**Finding the share of Ta replaced by Nb at which TaNO (C2/m) reaches the wanted density**

We want to know at which share of Ta replaced by Nb the density of TaNO (C2/m) comes to 8.4 g/cm³, give or take 0.2 g/cm³. The calculations were done with MACE-MPA-0 in MACE 0.3.16. I should say that runs are possible at 0, 25, 75 and 100 % and at nothing in between.

The first run, at 25 %, gave 7.5 g/cm³. This is below the target, but a single run doesn't show which way to move. A second run at 0 % gave 8.4 g/cm³. That meets the target within the tolerance, so there was no need to go further. In all, the search used two runs.